Goal: a transverse speed of sound of 4.11 km/s, within 0.10 km/s. Candidates: 14 crystals that contain boron. Method: PET-OMat-S in UPET 0.3.1, one candidate per run. Known values of the mean atomic mass for all candidates:

```
candidate,structure,mean atomic mass (u)
AlGaIn2BSb5,C2,94.6
FeCoB2,Pmma,34.1
Ga2BSbAs2,P3m1,70.3
GaBP2,P-4m2,35.6
AlBSbP,Pmm2,47.6
Na3BSe3,C2/c,45.2
GaIn2B2P5,R3m,47.6
VB2,P6/mmm,24.2
AlB3Sb4,Amm2,68.3
Zr2TaMoB8,Pmmm,45.5
B6As2PN3,P31m,24.0
Al2BAsP2,I-4m2,33.6
Mn3CoB4,Pm,33.4
TaMnB2,Amm2,64.4
```

The rule for crystals that contain boron is simple. A higher mean atomic mass mostly comes with a lower transverse speed of sound. So mean atomic mass guides the search.

Start with VB2. The result is 6.75 km/s. This is too high, so we need a higher mean atomic mass. TaMnB2 has 64.4 u. Its result is 4.07 km/s. This is the crystal we were looking for.